Screening of crystals that contain gallium by band gap

To find which of 15 crystals that contain gallium has a band gap of 3.5 eV within 0.1 eV, calculations with AM05 in SIESTA were carried out candidate by candidate. The crystal structures had previously been relaxed with PBEsol.

Known values of mean atomic mass for the candidates are given in the table.

| candidate | mean atomic mass (u) |
|---|---|
| GaAl3N4 (I-42m) | 26 |
| AlGaSe3 (R-3c) | 67 |
| Ga2O3 (R-3c) | 37 |
| ScGaO3 (P6_3/mmc) | 33 |
| GaAlP2 (P3m1) | 40 |
| Ga3In2N5 (R-3m) | 51 |
| GaB5As3P3 (P3m1) | 37 |
| Al2Ga3InAsN5 (P3) | 44 |
| ScAl2GaN4 (Cm) | 28 |
| AlGaIn2O6 (P-3m1) | 42 |
| ScGaIn2N4 (R-3m) | 50 |
| AlGaB2N4 (P3m1) | 22 |
| Ga2InSb2As (P3m1) | 95 |
| Al2GaInN4 (Cm) | 37 |
| AlGaInSb3 (Imm2) | 96 |

For crystals that contain gallium, earlier results indicate that the band gap is mostly smaller where the mean atomic mass is higher. This was taken into account when the candidates were chosen.

The first candidate is ScGaIn2N4, whose band gap was calculated as 1.2 eV. As the value fell short of the target, AlGaB2N4, whose mean atomic mass is lower at 22 u, was calculated next and gave 3.5 eV. This crystal is thus the one that was looked for, and no further candidates were calculated.